### Choice of biaxial strain in the (001) plane for a target electronic permittivity in ZnGa2Se4 (I-4)

Problem: at which biaxial strain in the (001) plane does the electronic permittivity of ZnGa2Se4 (I-4) reach 8.08, within 0.02? Calculations with PBEsol in VASP answer this. The set of settings for which results can be obtained is limited to -2, -1, 0, +1 and +2 %.

First run: 0 %, result 8.03. Since the value is below the target and one run gives no direction, the next run is at +1 %. The result is 7.96. A line through the last two points meets the target at about -0.7 %. The run at -1 %, the nearest setting, yields 8.11. Between -1 % and 0 % there is no further setting, and the target 8.08 falls between their results. Neither is within the tolerance. The best available setting is -1 %, which gives 8.11. Interpolating linearly gives an estimate of about -0.6 %.

The complete sequence of runs is given in the following table.

| strain (%) | electronic relative permittivity |
|---|---|
| 0 | 8.03 |
| 1 | 7.96 |
| -1 | 8.11 |